We want to know at which strain along [0001] under uniaxial stress the density of ScInN2 (P-6m2) comes to 5.328 g/cm³, allowing a deviation of 0.007 g/cm³. Calculations with PET-OMat-S in UPET give the answer. The set of allowed settings is limited to 0, +1.2, +2.4 and +3.6 %.

A first calculation at +1.2 % yields 5.379 g/cm³. We know that stretching a crystal usually lowers its density. With the current value too high, this points to +2.4 % as the next setting, which gives 5.346 g/cm³. A straight line through the last two runs reaches the target at about +3.1 %. The nearest available setting is +3.6 %, which gives 5.312 g/cm³. No available setting meets the tolerance. The neighbouring settings +2.4 % and +3.6 % give results on either side of 5.328 g/cm³, and of these +3.6 % comes closest with 5.312 g/cm³. Interpolating linearly between them, the target would be reached at about +3.0 %.